The maximum zone-centre phonon frequency without LO shift of crystals that contain bismuth: a screening for a target value

Which of 10 crystals that contain bismuth has a maximum zone-centre phonon frequency without LO shift of 114.84 cm⁻¹, within 20.00 cm⁻¹? Calculations with SevenNet-l3i5 in SevenNet 0.13.0 are run for one candidate at a time.

The following table gives the known mean atomic mass of each candidate.

| candidate | mean atomic mass (u) |
|---|---|
| ScTi2BiO6 (R3) | 44.6 |
| LuAl2BiO6 (P4/mmm) | 53.4 |
| ScFeBi2O6 (R3) | 61.5 |
| Pd3Bi2Se2 (R-3m) | 127.9 |
| InPd6BBi (P-6) | 108.1 |
| Cr3NiBi4 (P-3m1) | 131.3 |
| AlRuBi2O6 (P4/mmm) | 64.2 |
| KBiF6 (P4_2/mcm) | 45.3 |
| BaCaMn2Bi4 (P4mm) | 140.4 |
| Fe2BiSbO6 (R3) | 53.8 |

In crystals that contain bismuth, the maximum zone-centre phonon frequency without LO shift and the mean atomic mass have mostly varied in opposite directions in earlier results. The search relies on this tendency when choosing candidates.

For the first candidate, Cr3NiBi4, the maximum zone-centre phonon frequency without LO shift is 181.72 cm⁻¹.

This result is too high. A crystal with a higher mean atomic mass is taken next. This is BaCaMn2Bi4, with a mean atomic mass of 140.4 u, and it gives 128.16 cm⁻¹.

It meets the target of 114.84 cm⁻¹ within the tolerance. The search ends after two runs.